**A search over biaxial strain in the (001) plane for a target mean nearest-neighbour distance of Co3NiSi8 (I4/mmm)**

At which biaxial strain in the (001) plane does Co3NiSi8 (I4/mmm) have a mean nearest-neighbour distance of 2.3188 Å, within 0.0010 Å? We answer this question with PBE calculations in GPAW. We can only run the calculations at -2, -1, 0, +1 and +2 %.

At 0 %, our first run yields 2.3253 Å. The current value is too high, and stretching a crystal usually moves its atoms apart. The next setting is therefore −1 %. It returns 2.3191 Å. The run at −1 % gives 2.3191 Å and so meets the target. In all, we make two runs.